# Setting the band gap of C (P6_3/mmc) by variation of strain along [0001] under uniaxial stress

The question addressed was at what strain along [0001] under uniaxial stress the band gap of C (P6_3/mmc) would be 4.52 eV, with a tolerance of 0.01 eV. It was answered by a series of PBEsol calculations in VASP. The calculations were restricted to -0.8, 0, +0.8 and +1.6 %, and no other settings were available.

At 0 %, the initial calculation yielded 4.42 eV.

The value was below the target. To establish the direction of change, a second run was made at +1.6 %, and it gave 4.52 eV. The value was within the tolerance, so the search concluded after two runs.